# Finding a crystal with a chosen band gap among crystals of four elements

The question is which of 12 crystals of four elements has a band gap of 0.5 eV, to within 0.1 eV. To answer it, we calculate the band gap candidate by candidate, using HSE06+D3(BJ) in VASP. A different method, r2SCAN+D3(BJ), was used earlier to relax the crystal structures. We already have the mean atomic mass for all candidates, as listed here:

```
candidate,structure,mean atomic mass (u)
NbWSe2S2,Pm,83.1
TiSn2Te2S4,C2/m,74.3
GeSnBi4Se8,Cm,118.5
Zr4HfPtS12,C2/m,62.4
VPt2Te3Se3,P3m1,117.9
TaWSe2S2,Pm,97.8
AlBAsN,Amm2,31.7
PtSn2Se2S4,C2/m,79.9
Na2La2NCl5,I4/mmm,51.5
H15C14SO,P-1,7.5
Ta2WSe4S2,P3m1,102.9
Bi2Sb2Te3S3,Cm,114.0
```

For crystals of four elements, a higher mean atomic mass mostly goes with a smaller band gap, as earlier results show. That helps us decide which candidate to try.

1. First we calculate VPt2Te3Se3 and get a band gap of 0.0 eV.
2. That is too low, so next we try a crystal with a lower mean atomic mass: TaWSe2S2, whose mean atomic mass is 97.8 u. It gives 0.0 eV.
3. The value is below the target. We move to a lower mean atomic mass and pick TiSn2Te2S4, with 74.3 u, which gives 0.0 eV.
4. Since the result is too low, the next candidate should have a lower mean atomic mass. We take Na2La2NCl5 (51.5 u) and get 0.5 eV.

This is close enough to 0.5 eV: Na2La2NCl5 gives 0.5 eV. In total, we made four runs.